Task: find the biaxial strain in the (001) plane at which the minimum direct gap of MgS (rock salt) reaches 4.453 eV, within 0.030 eV. Calculations with MS2 in GPAW. Runs are available only at -1, 0, +1 and +2 %.

Run 1, at 0 %: 4.682 eV.
Above target, direction unknown from one point. Second run at +2 % gives 4.386 eV.
Since the target falls between 0 % and +2 %, the next run is at +1 %. It gives 4.534 eV.
Neither +1 % nor +2 % gives a value within tolerance, although the target of 4.453 eV lies between the two results and no setting exists between them. +2 % is nearer, at 4.386 eV. Interpolated setting for the target: about +1.5 %.